Screening crystals that contain tellurium for a target volume per atom

Which crystal should we pick? The candidates are 11 crystals that contain tellurium. The goal is a volume per atom of 29.55 Å³, within 0.10 Å³. We compute the volume per atom of each candidate separately, with bond-order in LAMMPS 22 Jul 2025.

The table below lists the mean atomic mass of each candidate. These values are already known.

| candidate | mean atomic mass (u) |
|---|---|
| ZnCd2Te3 (Cm) | 112 |
| Cd2TeSe (Cm) | 108 |
| Cd4TeSe3 (P6_3mc) | 102 |
| Cd5Te4Se (I-4) | 115 |
| Cd4Te3Se (P6_3mc) | 114 |
| Cd2TeSe (R3m) | 108 |
| Cd2TeSe (Ima2) | 108 |
| Zn3CdTe4 (P-43m) | 102 |
| Cd4Te3Se (Cc) | 114 |
| Zn2CdTe3 (C222_1) | 104 |
| ZnTe (zinc blende) | 96 |

In earlier results for crystals that contain tellurium, mean atomic mass and volume per atom mostly rise together. So we pick candidates by their mean atomic mass.

First up: Cd5Te4Se. We get a volume per atom of 32.66 Å³. Too high, so the next pick has a lower mean atomic mass. That is Zn2CdTe3, at 104 u, and it comes out at 29.48 Å³. So this is the crystal that matches the target of 29.55 Å³. The search ends.